Calculations with PET-OMat-S in UPET are used to identify the biaxial strain in the (001) plane that brings the in-plane stress of TaNbRu2 (P4/mmm) to 2.623 GPa, within 0.500 GPa. The set of permitted settings comprises -1.6, -0.8, +0.8 and +1.6 % and nothing beyond these.

An initial calculation at -0.8 % yields -2.457 GPa. It is known that more stretching needs more tensile stress. As the value at this stage is too low, the search proceeds to +1.6 %, which gives 4.582 GPa. A linear estimate based on the last two results places the target near +0.93 %. The run is therefore made at +0.8 %, the closest available setting, and yields 2.347 GPa. The target is thereby reached within the tolerance, and the search closes after three runs.

The runs described above are listed in the following table in the order in which they were carried out.

| strain (%) | in-plane stress (GPa) |
|---|---|
| -0.8 | -2.457 |
| 1.6 | 4.582 |
| 0.8 | 2.347 |